Finding the biaxial strain in the (0001) plane that gives AlGaBAs3 (P3m1) a chosen volume per atom

We want the biaxial strain in the (0001) plane at which AlGaBAs3 (P3m1) has a volume per atom of 20.5 Å³. A deviation of up to 0.1 Å³ is acceptable. The calculations use PBE in the unnamed code. Only the settings -0.8, 0, +0.8 and +1.6 % are open to us.

We begin at 0 %. The result is 20.3 Å³. So far the value is too low. We know that stretching a crystal usually gives it more volume. The search therefore moves to +1.6 %. The result is 20.9 Å³.

Fitting a straight line to the last two runs gives about +0.53 %. So the next run is at +0.8 %. It gives 20.6 Å³. This meets the target within the tolerance. The search took three runs.